Finding the strain along [100] under uniaxial stress at which W3MoSe8 (Pmm2) reaches a chosen volume per atom

Using VASP 6.6.1 with rev-vdW-DF2, several runs were made to find the strain along [100] under uniaxial stress at which W3MoSe8 (Pmm2) has a volume per atom of 20.49 Å³, allowing a difference of 0.02 Å³. It should be kept in mind that runs are possible only at -1.6, -0.8, 0, +0.8 and +1.6 %.

Starting at 0 %, the calculated value is 20.59 Å³. At this stage the value is too high. Since stretching a crystal usually gives it more volume, the search moved to -1.6 %, and the calculation there gave 20.38 Å³. A straight line through the last two runs reaches the target at about -0.76 %. The nearest setting available is -0.8 %, which gives 20.48 Å³. This result is close enough to the target of 20.49 Å³, and the search stops after three runs.